Using GPAW at the PBE level, we search for the biaxial strain in the (0001) plane at which MnS (R-3m) attains a density of 4.277 g/cm³, to within 0.006 g/cm³. The settings considered here are limited to -2.25, -1.5, -0.75 and 0 %.

A first run is performed at -1.5 % and gives 4.351 g/cm³. The present value is too high. Because stretching a crystal usually lowers its density, the appropriate next setting is -0.75 %, and this yields 4.314 g/cm³. A linear estimate from the two latest runs gives approximately 0.00 %. Running at the nearest available setting, 0 %, yields 4.277 g/cm³. The result agrees with 4.277 g/cm³ to within the tolerance, so the search ends here, after three runs in total.